Calculations with LDA in FLEUR MaX-R8.1, carried out for one candidate at a time, are used to find which of 8 crystals of three elements has an effective electron mass of 0.093 mₑ within 0.020 mₑ. All structures had been relaxed with PBE prior to the calculations reported here. Each candidate's minimum direct gap has been determined in earlier calculations. The values are as follows.

| candidate | structure | minimum direct gap (eV) |
|---|---|---|
| CsRbF2 | P4/mmm | 4.8 |
| YInN2 | C2/m | 0.4 |
| CsKF2 | P4/mmm | 4.8 |
| YGa2N3 | P-3m1 | 1.2 |
| ScInN2 | P4/mmm | 0.6 |
| Mg3Te2Se | P3m1 | 1.6 |
| CsNaF2 | P4/mmm | 3.9 |
| Pb2SeS | R3m | 1.1 |

Among crystals of three elements, a larger minimum direct gap has in earlier results mostly gone together with a larger effective electron mass, and the selection follows this relation.

The search begins with CsKF2, whose effective electron mass comes out as 0.479 mₑ.

Since the result is too high, Pb2SeS is chosen next for its smaller minimum direct gap (1.1 eV). Its calculation yields 0.486 mₑ.

The result for Pb2SeS moved away from the target, contrary to the rule of thumb, so the minimum direct gap does not determine the outcome alone. The search continues. As the result exceeds the target, the next candidate has a smaller minimum direct gap. This is YInN2, at 0.4 eV, which gives 0.077 mₑ.

With its result inside the tolerance, this crystal is the one sought, and no further candidates are examined.